For 11 crystals that contain manganese, the bulk modulus is calculated successively with PET-OMat-S in UPET until one is found with a value of 125.9 GPa, within 5.0 GPa.

For each candidate the volume per atom is known from prior calculations, as set out below.

| candidate | volume per atom (Å³) |
|---|---|
| Mn6GeSnC2 (P4/mmm) | 11.43 |
| Mn2Ni5Pt (Pmmm) | 11.93 |
| Ta2MnSnO8 (C2/m) | 15.10 |
| MnFeNi5Pt (Immm) | 11.86 |
| MnZnS2 (Cm) | 21.17 |
| Mn2Fe9Co (P-6m2) | 10.25 |
| Mn6ZnGeC2 (P4/mmm) | 11.09 |
| MnSiO4 (Cmmm) | 8.83 |
| Mn2Cu2SbAs (P4mm) | 15.01 |
| MnCd3Te4 (P-43m) | 35.02 |
| Mn3Co2PtGe6 (Cmmm) | 15.25 |

Earlier results for crystals that contain manganese show that those with a larger volume per atom mostly have a lower bulk modulus, and this tendency guides the choice of candidates.

The first calculation concerns MnSiO4 and yields a bulk modulus of 237.1 GPa. As the result is too high, MnZnS2 is chosen next, its volume per atom of 21.17 Å³ being larger. It produces 62.0 GPa. A linear estimate based on the last two calculations gives a volume per atom of approximately 16.67 Å³. The search continues with Mn3Co2PtGe6, whose volume per atom of 15.25 Å³ is the nearest available, and obtains 146.4 GPa. The search ended without a match. The results obtained and the rule that guided the search indicate that the sought crystal would have a volume per atom between 15.25 Å³ and 21.17 Å³, yet none of the remaining candidates falls within that range. The closest result was that of Mn3Co2PtGe6, at 146.4 GPa.